Na2NiO2 (Immm): density against biaxial strain in the (100) plane

We look for the biaxial strain in the (100) plane that brings the density of Na2NiO2 (Immm) to 3.788 g/cm³. A deviation of 0.005 g/cm³ is allowed. The method is PBEsol, in VASP 6.6.1. The available settings are -1.5, -1, -0.5 and 0 %, and no others.

The calculation at 0 % comes first. It gives 3.726 g/cm³. The current value is too low. Physics tells us that stretching a crystal usually lowers its density. This points to -0.5 %, which gives 3.759 g/cm³. From the last two runs, a straight line puts the target at about -0.94 %. The nearest setting is -1 %. There we get 3.791 g/cm³. The result is close enough to 3.788 g/cm³. The search ends after three runs.